**BN (wurtzite): finding the right shear strain between [1-100] and [0001] for a target minimum direct gap**

At which shear strain between [1-100] and [0001] does the minimum direct gap of BN (wurtzite) come to 8.210 eV, give or take 0.005 eV? We answer this with PBEsol runs in GPAW. The available settings are limited to 0, +1.5, +3 and +4.5 %, and the answer must be sought among these.

Starting point 0 %, result 8.223 eV. Since the first run already used an extreme setting and its value was too high, the search can only move one way. +3 % is next and gives 8.170 eV. Target is somewhere between 0 % and +3 %. A run at +1.5 %, between the two, gives 8.209 eV. That matches 8.210 eV within the tolerance. Search finished.